The target is a minimum direct gap of 1.23 eV, with a tolerance of 0.05 eV. There are 11 crystals of space group Imm2 that contain phosphorus to choose from. Each minimum direct gap comes from an LDA calculation in GPAW 26.7.0. The structures used here come from an earlier relaxation with r2SCAN.

The mean atomic masses of all candidates are known in advance. They are shown below.

| candidate | mean atomic mass (u) |
|---|---|
| AlIn2SbP2 | 73 |
| B5As2P3 | 30 |
| AlGa2AsP2 | 51 |
| Al3AsP2 | 36 |
| Al2GaAsP2 | 43 |
| P3N5 | 20 |
| AlGaInP3 | 51 |
| Al2GaSbP2 | 51 |
| Ga2InAs2P | 73 |
| Ga3AsP2 | 58 |
| Ga5As4P | 68 |

Earlier results for crystals of space group Imm2 that contain phosphorus show a trend. Those with a higher mean atomic mass mostly have a smaller minimum direct gap. This trend guides the choice of candidates.

Candidate one is AlIn2SbP2. Its calculated minimum direct gap is 0.15 eV.

The value falls short of the target. The search moves to a lower mean atomic mass. AlGa2AsP2 has 51 u and gives 1.57 eV.

The linear estimate for the mean atomic mass is about 56 u. Of the remaining crystals, Ga3AsP2 is closest, at 58 u. The value is 1.18 eV.

This matches the target of 1.23 eV within the tolerance. The search ends with this crystal.